Goal: which of 11 crystals that contain tantalum has a density of states near the Fermi level of 0.406 states/eV per atom, within 0.010 states/eV per atom? Density of states near the Fermi level calculated one candidate at a time, with SCAN in GPAW 26.7.0. Structures were relaxed beforehand with a different method, PBE+D3(BJ).

Mean atomic mass for all candidates, known beforehand:

```
candidate	mean atomic mass (u)
TaS2 (P6_3/mmc)	82
Ta2Se3S (Pm)	105
TaS2 (R3m)	82
TaBiTe4 (P-6m2)	150
TaWS4 (P-6m2)	82
TaS2 (CdI2 type)	82
TaMoS4 (Pm)	68
TaSeS (P6_3mc)	97
TaMoTeSe3 (P3m1)	107
TaMoSe2S2 (P3m1)	83
TaMoS4 (P-6m2)	68
```

We pick using a trend seen before in crystals that contain tantalum. Those with a higher mean atomic mass mostly have a higher density of states near the Fermi level. The trend is not assumed beyond crystals that contain tantalum.

First candidate: TaS2 (R3m). Density of states near the Fermi level: 0.711 states/eV per atom.

Too high. Next comes TaMoS4 (Pm), whose mean atomic mass is lower at 68 u. Its result is 0.402 states/eV per atom.

TaMoS4 (Pm): 0.402 states/eV per atom. On target. Finished.